Our question is which of 13 crystals that contain antimony has a bulk modulus of 161 GPa, allowing a tolerance of 2 GPa. We calculate the bulk modulus with PBEsol in the unnamed code, one candidate after another.

Earlier calculations have already provided the volume per atom for every candidate, as shown in the table below.

| candidate | volume per atom (Å³) |
|---|---|
| Ba2Ag2SbP (P-6m2) | 27.8 |
| In4GeSb2Se (I-42m) | 32.0 |
| GaIn3Sb4 (Amm2) | 33.1 |
| ThSbSe (P4/nmm) | 25.8 |
| InCdSbS (R3m) | 29.8 |
| Ga4In4Bi3SbAs4 (R3m) | 29.5 |
| Al3Ga2InSb6 (P3m1) | 29.8 |
| Lu3YNi4Sb4 (P-43m) | 19.9 |
| InCuAuSb (P3m1) | 20.3 |
| TiCrSb2 (P-3m1) | 20.2 |
| In6Sb3As2P (P3m1) | 30.8 |
| Mg2BiSb3O12 (Cmm2) | 11.7 |
| AlIn4Sb5 (Cm) | 33.4 |

To choose among the candidates, we rely on earlier results for crystals that contain antimony. In those, a larger volume per atom has mostly been accompanied by a lower bulk modulus.

We begin with Lu3YNi4Sb4, whose bulk modulus comes out as 106 GPa. Since the result is too low, the next candidate should have a smaller volume per atom. Mg2BiSb3O12, at 11.7 Å³, gives 162 GPa. That is close enough to 161 GPa, which makes this crystal the one we wanted. We needed two runs to find it.